## Using biaxial strain in the (10-10) plane to adjust the mean nearest-neighbour distance of Si2GeSn (R3m)

For Si2GeSn (R3m), the mean nearest-neighbour distance depends on the biaxial strain in the (10-10) plane. We look for the setting that gives 2.4553 Å, within 0.0040 Å, using PBE in GPAW 26.7.0. Only a fixed set of settings can be run: -3, -1.5, 0, +1.5 and +3 %.

Our first run is at -3 %. It yields 2.4352 Å.

Here the result is too low. Since stretching a crystal usually moves its atoms apart, we can tell where to look rather than guess. The next run uses 0 %, and it yields 2.4767 Å.

Following the straight line through the last two runs leads to about -1.5 %. So the next run is at -1.5 %, which yields 2.4552 Å.

That is close enough to 2.4553 Å, and we can stop here.